The task is to find the biaxial strain in the (0001) plane at which the volume per atom of Mg2ZnO3 (P-6m2) reaches 11.093 Å³, within 0.010 Å³. PET-OMAD-S calculations in UPET provide the answer. The setup permits calculations at -1, -0.5, 0, +0.5 and +1 % and at no other settings.

At 0 %, the first run yields 11.163 Å³. The current result is too high, and stretching a crystal usually gives it more volume. The search therefore tries -0.5 % next and obtains 11.094 Å³. This is close enough to 11.093 Å³ to meet the tolerance, so no further runs follow.